Selection of a crystal by ionisation energy from films with (11-20) faces

Calculations with r2SCAN+rVV10 in VASP are made for one candidate at a time, to find which of 9 films with (11-20) faces has an ionisation energy of 5.67 eV within 0.05 eV. The crystal structures had been relaxed beforehand with PBE.

The candidates are listed below together with their band gap, taken from earlier calculations.

```
candidate           crystal structure                    film  band gap (eV)
AlGa2N3(11-20)                   P3m1                   4.8 Å            1.6
Al4InAs2P3(11-20)                 R3m                   6.0 Å            0.7
MgZnTe2(11-20)                   P3m1                   4.5 Å            3.2
Mg2BeCd2Te5(11-20)                R3m                   9.0 Å            2.4
SnPbSeS(11-20)                    R3m                   8.5 Å            1.2
Ga5Sb3As2(11-20)                  R3m                   8.5 Å            0.9
GaAlSb2(11-20)                   P3m1                  11.0 Å            1.1
CsBiF6(11-20)                     R-3                  12.4 Å            3.3
GaAlN2(11-20)                       –  8 Å, Ga at the surface            2.4
```

Among films with (11-20) faces, a higher ionisation energy is mostly seen where the band gap is larger, according to earlier results. This guides the selection.

As the first candidate, CsBiF6(11-20) is calculated, and its ionisation energy comes out as 10.03 eV. Too high a value is obtained, so the search moves to a smaller band gap. For Al4InAs2P3(11-20), with 0.7 eV, the result is 5.68 eV. With this result, the search is concluded. This crystal meets the target.